Screening crystals of space group R3m for a target lattice parameter a

Among 8 crystals of space group R3m, one with a lattice parameter a of 4.710 Å to within 0.080 Å is sought. Candidates are calculated one after another, using optB88-vdW in Quantum ESPRESSO 7.5.

For each candidate, the mean atomic mass is known in advance. The values are as follows.

| candidate | mean atomic mass (u) |
|---|---|
| LiYTe2 | 87.8 |
| RbBrO3 | 42.7 |
| LiInTe2 | 94.2 |
| BiSbTeSe2 | 123.3 |
| SbAsTeSe2 | 96.4 |
| RbClO3 | 33.8 |
| RbIO3 | 52.1 |
| LiGaTe2 | 83.0 |

Earlier results show that for crystals of space group R3m the lattice parameter a is mostly smaller when the mean atomic mass is higher. The choice of candidates follows this trend. For the first candidate, LiInTe2, the lattice parameter a comes out as 4.562 Å. With the value too low, the next choice is LiYTe2, whose mean atomic mass of 87.8 u is lower. The calculation gives 4.760 Å. This meets the target within the tolerance, and the crystal sought is thus identified.